We search for the biaxial strain in the (001) plane that brings the lattice thermal conductivity at 300 K of LiSiBO4 (I-4) to 23.2 W/(m K) within 0.4 W/(m K), using PET-OMAD-S in UPET 0.3.1. The setup permits calculations at -0.8, 0, +0.8 and +1.6 % and at no other settings.

The search begins at 0 %, which gives 21.1 W/(m K).
Too low. Since one point does not fix the direction, a second run at +1.6 % follows and yields 16.3 W/(m K).
The linear estimate from the last two runs puts the target near -0.70 %. We run the closest setting, -0.8 %, and get 23.4 W/(m K).
This is close enough to 23.2 W/(m K) to meet the tolerance, so no further runs follow.